The question addressed here is what biaxial strain in the (001) plane gives AlP (zinc blende) a maximum zone-centre phonon frequency without LO shift of 447.28 cm⁻¹, to within 1.00 cm⁻¹. Each step is a calculation with PBEsol, carried out in ABINIT. The available settings are limited to -1.5, 0, +1.5 and +3 %.

A first calculation at 0 % returns 436.19 cm⁻¹. The result is under the target, but one run alone gives no direction. At -1.5 %, the value is 447.42 cm⁻¹. This meets the target within the tolerance, and the search finished after two runs. For exactly 447.28 cm⁻¹, interpolation between runs gives a setting of about -1.48 %.